I want the in-plane stress of Zr4CN3 (Pm-3m) to come to 8.2 GPa, within 2.0 GPa, and I search for the biaxial strain in the (001) plane that achieves this with PBEsol calculations in VASP. Runs are available at -2.4, -1.2, +1.2 and +2.4 % and at no other setting.

Starting at -1.2 %, I obtain -8.3 GPa.

The current result is too low. I use the fact that more stretching needs more tensile stress to choose the side, and run +2.4 %. The result is 13.3 GPa.

The linear estimate from the last two runs is about +1.5 %. I use +1.2 %, the nearest available setting, which gives 7.2 GPa.

This is within the tolerance of the target, so I stop here after three runs.

I summarize the runs described so far in this table, keeping the order in which they were done.

```
strain (%)	in-plane stress (GPa)
-1.2	-8.3
2.4	13.3
1.2	7.2
```